For YS (rock salt), the question is which share of S replaced by P yields a lattice parameter a of 5.5755 Å, within 0.0070 Å. The answer is sought through PBE calculations performed with VASP 6.6.1. Results can be obtained at 0, 25, 50, 75 and 100 %. Intermediate or additional settings are not available.

At 75 %, the initial calculation yields 5.6309 Å. This is too high. As a single run does not show which direction to take, a second run is made at 100 %. It gives 5.6676 Å. The last step went the wrong way, so 25 %, on the other side, is tried next. It gives 5.5614 Å. With the target bracketed by 25 % and 75 %, a setting in between, 50 %, is chosen. The result is 5.5971 Å. Between 25 % and 50 %, two neighbouring settings, the result passes through the target of 5.5755 Å. Neither setting, however, gives a value within the tolerance, so the search finds no match. The nearest value is 5.5614 Å, obtained with 25 %. Interpolating linearly gives an estimate of about 35 % for the target.